Finding the biaxial strain in the (0001) plane that gives SnPbAs2 (R3m) the wanted minimum direct gap

My target is a minimum direct gap of 0.67 eV for SnPbAs2 (R3m), with a tolerance of 0.02 eV. I vary the biaxial strain in the (0001) plane and calculate each setting with r2SCAN in VASP. All structures were relaxed beforehand with PBE+D3(BJ), and I kept them fixed for the calculations reported here. Runs are possible only at -1.6, -0.8, 0 and +0.8 %, so the answer has to come from these settings.

At 0 % I get 0.54 eV. The result lies below the target. To find out which way to go, I added a run at -1.6 %, with a result of 0.73 eV. On a linear estimate through the last two runs, the target lies at about -1.09 %. I used -0.8 %, the nearest available, and obtained 0.68 eV. With that, the target of 0.67 eV is met within the tolerance, after three runs in total.